Calculations with PBEsol in Quantum ESPRESSO are run on 10 crystals that contain tantalum in turn. The aim is a density of states near the Fermi level of 0.364 states/eV per atom. The tolerance is 0.010 states/eV per atom.

Each candidate has a volume per atom from earlier calculations. These values are collected in the following table.

| candidate | structure | volume per atom (Å³) |
|---|---|---|
| TaH2 | fluorite | 7.6 |
| Ta3WN4 | Imm2 | 10.5 |
| TaW2N3 | P-6m2 | 10.3 |
| TaMo2 | I4/mmm | 16.0 |
| TiTaAlRh | P4mm | 15.5 |
| Zr2TaNb2N5 | R3m | 11.0 |
| TaWN2 | P4/mmm | 10.2 |
| Ta2AlCu | Pmmm | 15.4 |
| TaSi4C5 | R3m | 11.0 |
| Ta5Mo3 | R32 | 17.1 |

In earlier results for crystals that contain tantalum, the volume per atom and the density of states near the Fermi level mostly rise together. Candidates with a larger volume per atom are therefore expected to have a higher density of states near the Fermi level. This guides the choice. Candidate one is TaWN2. It yields 0.520 states/eV per atom. The value is too high. TaH2 is calculated next, because its volume per atom of 7.6 Å³ is smaller. The result is 0.359 states/eV per atom. Its result matches the target of 0.364 states/eV per atom within the tolerance. This crystal is the one sought.